# Screening crystals that contain antimony for a target density

One by one, 11 crystals that contain antimony can be calculated with MS2 in VASP. The question is which of them has a density of 4.7 g/cm³, within 0.1 g/cm³. The mean atomic mass of every candidate is already known and listed below.

```
candidate   structure  mean atomic mass (u)
Si3Sb4          Fd-3m                    82
Ga5In3Sb8       I-4m2                   104
AlGaSbAs          R3m                    73
Li2PbBiSb        P4mm                   110
InAlSb2         P-4m2                    96
AlGaSbP          Pmm2                    62
AlGaSbAs   I2_12_12_1                    73
AlSbP2            R3m                    53
ScGeSbTe4        Cccm                   107
SnSb        rock salt                   120
GaInSbAs         Pmm2                    95
```

A pattern from earlier results for crystals that contain antimony helps here: those whose mean atomic mass is higher mostly have a density that is higher. The search starts with Li2PbBiSb, whose density turns out to be 6.6 g/cm³. The result is too high. Aiming lower, we pick a candidate with a lower mean atomic mass, namely AlGaSbAs (R3m) with 73 u, and obtain 4.7 g/cm³. That is close enough to the target to end the search, after two runs, with this crystal.